The question is which strain along [110] under uniaxial stress brings the minimum direct gap of BeO (P4_2/mnm) to 7.290 eV, within 0.010 eV. Calculations with WC in GPAW 26.7.0 answer it. Before these calculations, each structure was relaxed with HSE06. Runs are possible only at -2, -1, 0, +1 and +2 %.

At 0 %, the first result is 7.269 eV. The value is too low, and one run gives no direction. So the next run is at +1 %. It gives 7.212 eV.

The result moved away from the target. So the search turns to -1 %, on the opposite side. The result is 7.322 eV. The search finds no suitable setting. -1 % and 0 % are adjacent, and 7.290 eV lies between their results. Both miss the tolerance. The best of the two is 0 %, at 7.269 eV. A linear estimate places the target at about -0.4 %.